## Crystals that contain selenium: selection by Debye temperature

Target: a Debye temperature of 269 K, within 5 K, among 10 crystals that contain selenium. Each candidate is calculated separately with PET-OMat-S in UPET.

The volume per atom of each candidate, known from earlier calculations, is listed below.

| candidate | structure | volume per atom (Å³) |
|---|---|---|
| Mg2HgSe2S | I-4m2 | 26.8 |
| CdPbSe2 | R-3m | 26.8 |
| Hg3SeS2 | I-4m2 | 28.2 |
| Li2AlInSeS3 | P1 | 22.5 |
| Y3Au3SeS5 | R3 | 25.2 |
| Ta2NbVSe8 | P-1 | 22.2 |
| Ir3TeSe5 | Cm | 20.9 |
| MgMn2Se3 | Cmcm | 20.5 |
| AlGa2Cd3As3Se3 | Cm | 26.5 |
| Zn2HgSe2S | I-4m2 | 24.6 |

In earlier results for crystals that contain selenium, volume per atom and Debye temperature mostly move in opposite directions, with a larger volume per atom corresponding to a lower Debye temperature. Candidates are chosen accordingly. The search begins with Ir3TeSe5, for which the calculated Debye temperature is 259 K. Below target, so the next choice is MgMn2Se3, with a smaller volume per atom of 20.5 Å³. It yields 272 K. This crystal satisfies the tolerance for the target value 269 K, which ends the search after two runs.